**Searching films that contain germanium for a target work function**

This exercise looks for a work function of 4.269 eV, within 0.030 eV, among 14 films that contain germanium. Candidates are run one after the other with PBE in the unnamed code.

The following table gives the mean nearest-neighbour distance of the candidates, taken from earlier calculations.

```
candidate         crystal structure    film  mean nearest-neighbour distance (Å)
TaWSi2Ge2(100)                 C2/m  12.3 Å                                2.640
YAuGe(11-20)                 P6_3mc   4.5 Å                                2.776
WSiGe(110)                     I4mm  11.6 Å                                2.568
PdPtSiGe(010)                Pmc2_1   6.2 Å                                2.396
Ga3Ge2(10-11)                  R-3m   7.9 Å                                2.744
TiNbSiGe(010)                    Cm   5.4 Å                                2.498
NiPdSiGe(010)                P2_1/m   6.9 Å                                2.315
Ge3C(11-20)                   P-6m2   3.6 Å                                2.063
HfTiSi2Ge2(110)                F222   6.5 Å                                2.527
Si5GeC2(010)                     Cm  10.6 Å                                1.908
Pt2SiGe(100)                   Pmma   7.5 Å                                2.473
ZrCo6Ge6(10-11)              P6/mmm   7.6 Å                                2.419
Hf3CoPd2Ge3(010)               Amm2   5.9 Å                                2.610
SiGe2Pb(11-20)                 P3m1   4.2 Å                                2.521
```

Earlier results for films that contain germanium suggest a rule. Those with a larger mean nearest-neighbour distance mostly show a smaller work function, and this steers the choice.

The search begins with PdPtSiGe(010), which gives 4.770 eV. The value is too high. Ga3Ge2(10-11), with a larger mean nearest-neighbour distance of 2.744 Å, comes next and gives 4.129 eV. Drawing a straight line through the last two results gives a mean nearest-neighbour distance of about 2.668 Å for the target. Next, then, is TaWSi2Ge2(100) (2.640 Å), with 4.242 eV. The result for TaWSi2Ge2(100) is 4.242 eV. This meets the target, and the search is complete.